# Screening crystals of space group Cmmm that contain oxygen for a target density

This section searches 14 crystals of space group Cmmm that contain oxygen for a density of 6.191 g/cm³, with a tolerance of 0.100 g/cm³. The density is calculated for each candidate in turn, with PBEsol in VASP 6.6.1. Already available for all candidates is the mean atomic mass, listed here:

| candidate | mean atomic mass (u) |
|---|---|
| HfTi2Pb3O9 | 69.32 |
| Zn2SnO4 | 44.78 |
| Ba2FeSnO6 | 54.52 |
| HfGe2SnO8 | 47.54 |
| NbAsO4 | 38.64 |
| WMoO5 | 51.40 |
| WMoS2O2 | 62.65 |
| SiGeSn2O8 | 38.84 |
| ZrHf2NbO8 | 55.76 |
| NbWO4 | 56.79 |
| Nb3VO8 | 38.14 |
| TiSeO4 | 31.81 |
| ZrHfO4 | 55.62 |
| VSeO | 48.64 |

Earlier results for crystals of space group Cmmm that contain oxygen show that those with a higher mean atomic mass mostly have a higher density. This guides the choice of the next candidate. The search starts with ZrHfO4, whose density comes out as 7.368 g/cm³. The result is above the target. The next candidate, Zn2SnO4, has a lower mean atomic mass of 44.78 u and gives 6.326 g/cm³. To bring the value down, a crystal with a lower mean atomic mass is chosen: SiGeSn2O8, at 38.84 u. It gives 6.226 g/cm³. This crystal is the one that was looked for, so the search ends after three runs.